The task is to find the strain along [001] under uniaxial stress at which the band gap of SiGeO4 (Cmmm) reaches 2.595 eV, within 0.020 eV. Each run is an LDA calculation in PySCF 2.15.1. A prior relaxation with PBEsol provided the crystal structures for these calculations. The set of permitted settings is limited to -2.4, -1.2, 0, +1.2 and +2.4 %.

The search starts at 0 %, where the result is 2.845 eV.

The result lies above the target. To find the direction, a second run at -1.2 % is needed, and it gives 2.968 eV.

A straight line through the last two runs reaches the target at about +2.4 %. The nearest available setting is +2.4 %, which gives 2.602 eV.

This value is close enough to the target, and the search stops here.